Tuning the band gap of BaTe (rock salt) by pressure

At which pressure does the band gap of BaTe (rock salt) come to 1.56 eV, within 0.01 eV? We answer this with calculations using PBE in FLEUR. We first relax all structures with PBEsol and then run the calculations on them. We restrict the calculations to the settings 0, 1, 2 and 3 GPa, since the setup admits no others.

We begin with a run at 3 GPa. It gives 1.37 eV.

The first run uses the outermost setting and returns a value that is too low, so every remaining candidate lies on one side of it. The next run uses 1 GPa and gives 1.49 eV.

A straight line through the last two runs reaches the target at about -0.2 GPa. The nearest available setting is 0 GPa, and it gives 1.56 eV.

That meets the tolerance, so no further run is needed.